To identify a crystal with a minimum direct gap of 1.46 eV (tolerance 0.10 eV) among 14 films that contain scandium, candidates were calculated sequentially with PBEsol in VASP 6.6.1. Values of mean nearest-neighbour distance for each candidate, from earlier calculations, are listed below.

<table>
<tr><th>candidate</th><th>crystal structure</th><th>film</th><th>mean nearest-neighbour distance (Å)</th></tr>
<tr><td>Sc2Si2O7(110)</td><td>C2/m</td><td>10.1 Å</td><td>1.7121</td></tr>
<tr><td>Sc2Sb2Te5Se(010)</td><td>Cm</td><td>8.0 Å</td><td>2.7496</td></tr>
<tr><td>Y2ScAlN4(11-20)</td><td>R3m</td><td>6.5 Å</td><td>2.0591</td></tr>
<tr><td>ScInO3(11-20)</td><td>R3m</td><td>3.4 Å</td><td>2.0168</td></tr>
<tr><td>ScAlN2(101)</td><td>I4_1/amd</td><td>7.7 Å</td><td>1.9713</td></tr>
<tr><td>ScInS2(11-20)</td><td>–</td><td>7 Å, S at the surface</td><td>2.5113</td></tr>
<tr><td>Sc2AlN3(100)</td><td>C2/m</td><td>9.2 Å</td><td>2.0426</td></tr>
<tr><td>YScO3(11-20)</td><td>R3c</td><td>8.3 Å</td><td>2.0766</td></tr>
<tr><td>Sc2AlIn2N5(010)</td><td>Imm2</td><td>6.8 Å</td><td>2.1801</td></tr>
<tr><td>ScIn3O6(0001)</td><td>–</td><td>10 Å, Sc at the surface</td><td>2.0791</td></tr>
<tr><td>YScIn2N4(11-20)</td><td>–</td><td>7 Å, Y at the surface</td><td>2.0993</td></tr>
<tr><td>Li2ScBiS4(010)</td><td>C2/m</td><td>9.4 Å</td><td>2.4770</td></tr>
<tr><td>ScCuS2(11-20)</td><td>P3m1</td><td>7.4 Å</td><td>2.2825</td></tr>
<tr><td>Sc2Al3InN6(10-10)</td><td>P31m</td><td>9.8 Å</td><td>1.9133</td></tr>
</table>

For films that contain scandium, earlier results indicate that a larger mean nearest-neighbour distance mostly goes with a smaller minimum direct gap. The next candidate is chosen on this basis. The first candidate is ScInS2(11-20). Its minimum direct gap comes out as 1.14 eV. The result falls short of the target. The next candidate has a smaller mean nearest-neighbour distance: ScCuS2(11-20) (2.2825 Å), which gives 1.39 eV. The crystal therefore matches the target, and no further candidates are needed.